### Which of the films that contain aluminium meets a set band gap

We search 11 films that contain aluminium for one with a band gap of 1.6 eV, within 0.1 eV, computing candidates one by one with LDA in GPAW. From earlier calculations, the mean nearest-neighbour distance of every candidate is already known:

| candidate | crystal structure | film | mean nearest-neighbour distance (Å) |
|---|---|---|---|
| AlGaInAs3(11-20) | P3m1 | 4.1 Å | 2.42 |
| Al4Cu2AgAu(110) | – | 8 Å, Au at the surface | 2.58 |
| InAlN2(110) | I-42d | 6.6 Å | 1.89 |
| AlIn2As2P(010) | Cm | 6.2 Å | 2.44 |
| Ga3AlAs4(010) | Cm | 9.9 Å | 2.42 |
| AlIn2SbAs2(100) | Imm2 | 8.5 Å | 2.55 |
| GaAlP2(100) | Pmn2_1 | 3.8 Å | 2.28 |
| AlInSbN(11-20) | R3m | 3.8 Å | 2.05 |
| NbAlRu2(110) | P4/mmm | 6.5 Å | 2.57 |
| GaAlAs2(010) | Cm | 4.0 Å | 2.38 |
| Al3As2P(100) | I-4m2 | 3.9 Å | 2.33 |

Among films that contain aluminium, a larger mean nearest-neighbour distance has mostly gone with a smaller band gap in earlier results, and the search uses this as a guide.

For AlIn2SbAs2(100), the first candidate, the result is 0.8 eV.

The value lies below the target. Next is Al3As2P(100), whose mean nearest-neighbour distance of 2.33 Å is smaller, and it gives 1.9 eV.

A straight line through the last two results puts the target at a mean nearest-neighbour distance of about 2.39 Å. Of the candidates left, GaAlAs2(010) comes nearest with 2.38 Å, and it gives 1.9 eV.

Above target, so we choose a larger mean nearest-neighbour distance. AlGaInAs3(11-20) (2.42 Å) gives 1.6 eV.

That matches the target of 1.6 eV, and the search among crystals stops here.